# Crystals of space group R-3m with a given mean nearest-neighbour distance

This entry searches 10 crystals of space group R-3m for a mean nearest-neighbour distance of 1.86 Å within 0.03 Å. Each candidate is calculated in turn with MACE-MPA-0 in MACE 0.3.16.

Each candidate with its known mean atomic mass:

\begin{tabular}{lr}
\hline
candidate & mean atomic mass (u) \\
\hline
MnFe2Si & 48.68 \\
BaSrO2 & 64.24 \\
Zr2Ti2CN3 & 41.53 \\
Cu3AgO2 & 55.08 \\
Zr4MoN5 & 53.09 \\
Nb2CO & 53.46 \\
MgNi4O8 & 29.77 \\
BP & 20.89 \\
Ta6Co7 & 115.25 \\
Ge3Sn3As8 & 83.81 \\
\hline
\end{tabular}

Earlier results for crystals of space group R-3m show that those with a higher mean atomic mass mostly have a larger mean nearest-neighbour distance. This trend guides the choice of candidates, and it applies only to crystals of space group R-3m. A first calculation for Ta6Co7 yields 2.54 Å. The next candidate, Nb2CO, has a lower mean atomic mass of 53.46 u and gives 2.21 Å. Above target, so a lower mean atomic mass is needed. BP, at 20.89 u, gives 1.85 Å. This matches the target of 1.86 Å within the tolerance, so the crystal is the one looked for.